Which thickness of a film with (110) faces brings the ionisation energy of BP (zinc blende) to 5.670 eV, within 0.006 eV? Calculations with r2SCAN in GPAW 26.7.0 can answer this. Please keep in mind that only 6.4, 11.2, 16 and 20.8 Å can be computed. Intermediate settings are not accessible.

At 6.4 Å, the calculation gives 5.979 eV. An extreme setting was used first, and the value it produced is too high. The remaining options are all on one side, so the next run is at 11.2 Å, with the result 5.747 eV. The direction was correct but the step too short, so I went on to 16 Å, which gave 5.685 eV. The last step went the right way but not far enough, so the next run was at 20.8 Å, further on. It gave 5.669 eV. That is close enough to the target of 5.670 eV, and the search concludes after four runs.

The full set of runs, in the order in which they were carried out, is given below.

```
thickness (Å)  ionisation energy (eV)
6.4                             5.979
11.2                            5.747
16                              5.685
20.8                            5.669
```